Among 10 crystals of space group R3m that contain phosphorus, we look for a crystal whose minimum direct gap equals 1.58 eV within 0.07 eV. Each candidate is calculated in turn with r2SCAN+D4 in the unnamed code. Earlier calculations report the mean nearest-neighbour distance of all candidates, and the table below summarises these values.

```
candidate    mean nearest-neighbour distance (Å)
Ga2AsP                                    2.3749
AgBiPI                                    2.8336
AlGa3As2P2                                2.3832
In2AsP                                    2.5726
Al3In2As3P2                               2.4546
GaAlP2                                    2.3581
In5As2P3                                  2.5664
In7As6P                                   2.6160
Al2AsP                                    2.3873
Ga2In3As2P3                               2.4868
```

The choice follows a trend from earlier results for crystals of space group R3m that contain phosphorus: those with a larger mean nearest-neighbour distance mostly show a smaller minimum direct gap. We start with In2AsP, whose minimum direct gap comes out at 0.53 eV. Being below the target, this points to a crystal with a smaller mean nearest-neighbour distance, and Ga2AsP, at 2.3749 Å, yields 1.53 eV. The result identifies this crystal as the one sought.